The aim here is to find the pressure that gives Re3B (Cmcm) a lattice parameter b of 9.36 Å, within 0.01 Å. I ran the calculations with PBE in VASP. The settings are limited to 0, 4, 8 and 12 GPa, so any run has to use one of them.

I started at 0 GPa, which gave 9.40 Å. The current value is too high. Pressure usually shortens the lattice parameters, so I chose 8 GPa as the next setting. It gave 9.34 Å.

The last two runs put the target at about 5.3 GPa on a straight line. At 4 GPa, the nearest available setting, I got 9.37 Å. Since this lies within the tolerance, no further runs were needed. The search took three runs in total.

I collect all the runs from this section in the following table, in the order in which they were made.

| pressure (GPa) | b (Å) |
|---|---|
| 0 | 9.40 |
| 8 | 9.34 |
| 4 | 9.37 |